The aim is to find the pressure at which Li3VO4 (Pmn2_1) has a lattice parameter c of 4.75 Å, within 0.04 Å. Each run is a PET-MAD-S 1.6 calculation in UPET 0.3.1. The available settings are 0, 3, 6 and 12 GPa, and no others can be run.

At 0 GPa, the first value is 4.91 Å. So far the result is too high. It is known that pressure usually shortens the lattice parameters. This points to 3 GPa as the next setting, which gives 4.83 Å. A straight line through the last two runs reaches the target at about 6.0 GPa. The nearest available setting is 6 GPa, which gives 4.74 Å. That meets the target within the tolerance, so the search finishes with three runs.